This search targets a uniaxial stress of 7.3 GPa, within 0.8 GPa, for PtIrRuMo3 (Amm2). The variable is the strain along [001] under uniaxial stress, and r2SCAN calculations in VASP supply each value. We restrict the runs to -2.4, -1.2, +1.2 and +2.4 %, and no intermediate settings are computed.

A first run at -2.4 % returns -7.8 GPa. The search now has a value that is too low. Because more stretching needs more tensile stress, it turns to +1.2 %, and this run produces 3.8 GPa.

From the last two runs, a linear estimate gives about +2.3 %. The nearest setting we can use is +2.4 %, which yields 7.2 GPa. This is within the tolerance of the target value, so the search ends.